Using PBEsol in VASP 6.6.1, I searched for the strain along [1-100] under uniaxial stress that brings the volume per atom of ZnCdSi2O6 (R3) to 9.931 Å³, within 0.006 Å³. Runs can be done at 0, +1, +2 and +3 % and at no other setting.

I started at 0 %, which gave 9.809 Å³. The current value is too low. Stretching a crystal usually gives it more volume, so I chose +2 % as the next setting. It gave 9.889 Å³. Drawing a straight line through the last two results, I expected the target near +3.0 %. The closest setting I could use was +3 %, which gave 9.931 Å³. Since this lies within the tolerance, no further runs were needed. The search took three runs in total.